# Which of the crystals that contain bismuth reaches a target maximum zone-centre phonon frequency without LO shift

Among 13 crystals that contain bismuth, we look for a maximum zone-centre phonon frequency without LO shift of 194 cm⁻¹ within 20 cm⁻¹, computing each candidate with SevenNet-l3i5 in SevenNet. The table below lists the mean nearest-neighbour distance of each candidate from earlier calculations.

```
candidate            mean nearest-neighbour distance (Å)
CuAuSnBi (P3m1)                                     2.74
AlInBiP (P3m1)                                      2.54
RbBiF4 (R-3m)                                       2.42
TiAl2Bi3O9 (P4/mmm)                                 2.05
LiNb2BiO6 (P4/mmm)                                  2.18
NbCu2BiO6 (R-3)                                     1.95
LuAl2BiO6 (P4/mmm)                                  2.02
Pd3Bi2Se2 (R-3m)                                    2.65
BiAsSe4 (I4_1/a)                                    2.54
KZr2BiO6 (Amm2)                                     2.16
GaBiTeO6 (P312)                                     2.01
KBiF4 (R-3m)                                        2.40
ScPb2BiO6 (Amm2)                                    2.15
```

Among crystals that contain bismuth, a larger mean nearest-neighbour distance has mostly gone together with a lower maximum zone-centre phonon frequency without LO shift in earlier results, and the search makes use of this.

The search opens with NbCu2BiO6. Its maximum zone-centre phonon frequency without LO shift is 648 cm⁻¹. Since the result is too high, we go to a larger mean nearest-neighbour distance: AlInBiP, at 2.54 Å, gives 374 cm⁻¹. To lower the result, we pick CuAuSnBi, whose mean nearest-neighbour distance is larger at 2.74 Å. The calculation gives 151 cm⁻¹. From a linear estimate through the last two points, the target lies at a mean nearest-neighbour distance of about 2.70 Å. Pd3Bi2Se2, at 2.65 Å, comes closest and returns 210 cm⁻¹. This crystal is the one the search looks for, and the search ends after four runs.